The candidates are 9 crystals that contain iron, and the target is a density of states near the Fermi level of 0.820 states/eV per atom, within 0.020 states/eV per atom. Calculations with vdW-DF-cx in SIESTA 5.4.2 treat them one at a time. All structures were first relaxed with PBE and then used for these calculations. The mean atomic mass of each candidate is already known and listed below.

```
candidate   structure  mean atomic mass (u)
La2FeCoO6      P4/mmm                    49
Cr3Fe3Sn2       P-6m2                    70
FeNi             P2/m                    57
La2VFeO6       P4/mmm                    48
Fe3Pt      Cu3Au type                    91
Fe3Co2Ni        P-3m1                    57
BaFeSbF        P4/nmm                    83
FeCo4            Immm                    58
FeNi          WC type                    57
```

For crystals that contain iron, earlier results link a higher mean atomic mass with a higher density of states near the Fermi level in most cases, which indicates where to look next.

First, Cr3Fe3Sn2 is calculated, giving a density of states near the Fermi level of 0.720 states/eV per atom. The next candidate, BaFeSbF, has a higher mean atomic mass of 83 u, chosen because the last result was too low. Its result is 0.828 states/eV per atom. This is the crystal that matches 0.820 states/eV per atom, found after two runs.